For Hf3W3Sb2 (R32), we want the share of Sb replaced by Bi that gives a density of 16.073 g/cm³ within 0.060 g/cm³. Calculations with PET-OMAD-S in UPET 0.3.1 settle this. Keep in mind that runs can be done only at 0, 25, 50, 75 and 100 %.

At 25 %, the first result is 15.424 g/cm³.

The result lies too low. A single run shows no direction, so we add one at 0 %, giving 15.102 g/cm³.

A straight line through the last two runs reaches the target at about 75 %. The nearest available setting is 75 %, which gives 16.045 g/cm³.

That is within the tolerance, which ends the search after three runs.